Screening films that contain niobium by density of states near the Fermi level

One of 13 films that contain niobium is to be found whose density of states near the Fermi level is 0.542 states/eV per atom, to within 0.030 states/eV per atom. PBEsol calculations in GPAW treat one candidate at a time. Earlier calculations give the mean nearest-neighbour distance of each candidate:

```
candidate           crystal structure                     film  mean nearest-neighbour distance (Å)
Ta3Nb3Ge2C4(10-10)                  –   8 Å, Ge at the surface                                2.262
NbWSi4(100)                      C2/m                    4.0 Å                                2.517
Nb4GaSe8(001)                   F-43m                   15.5 Å                                2.483
NbMnP(010)                       Pnma                    7.1 Å                                2.371
TaNbMoP3(10-10)                     –  10 Å, Mo at the surface                                2.452
TiNbC2(110)                    P4/mmm                    8.8 Å                                2.119
NbMo(010)                        Cmmm                    9.1 Å                                2.706
HfNb2MoC4(010)                   C2/m                    7.9 Å                                2.112
Ti3Nb3Se2O10(100)                   –  10 Å, Se at the surface                                2.021
ScNbGa2(110)                   P4/mmm                    6.1 Å                                2.820
NbC(001)                    rock salt                    4.4 Å                                2.122
NbAsP(100)                       C2/m                   15.8 Å                                2.458
TiTaNbC3(010)                    Imm2                    8.8 Å                                2.116
```

Guide: among films that contain niobium, earlier results link a larger mean nearest-neighbour distance with a higher density of states near the Fermi level in most cases.

For NbWSi4(100), the first candidate, the density of states near the Fermi level is 0.861 states/eV per atom.

The value exceeds the target, so the choice moves to a smaller mean nearest-neighbour distance. Ta3Nb3Ge2C4(10-10) (2.262 Å) gives 0.751 states/eV per atom.

To lower the result, the next crystal has a smaller mean nearest-neighbour distance: Ti3Nb3Se2O10(100), 2.021 Å, giving 0.517 states/eV per atom.

With this result the target 0.542 states/eV per atom is met, and this crystal is the answer.